Finding the biaxial strain in the (001) plane that gives SnC (zinc blende) the right minimum direct gap

To settle which biaxial strain in the (001) plane yields a minimum direct gap of 0.777 eV for SnC (zinc blende), within 0.010 eV, a series of PBEsol calculations was run in VASP 6.6.1. Because runs can only be performed at -1.5, 0, +1.5 and +3 %, the question comes down to choosing among these settings.

Starting at +1.5 %, the calculation returns 0.583 eV. Too low, then. With just one result there is no telling which way to turn, so the search tries +3 % next and obtains 0.400 eV. A linear estimate from the last two runs points to roughly -0.1 %, so the next run uses the nearest available setting, 0 %, and yields 0.777 eV. That is within the tolerance, so the search ends there, after three runs.

Here is the full set of runs, in the order in which they were performed.

```
strain (%)  minimum direct gap (eV)
1.5                           0.583
3                             0.400
0                             0.777
```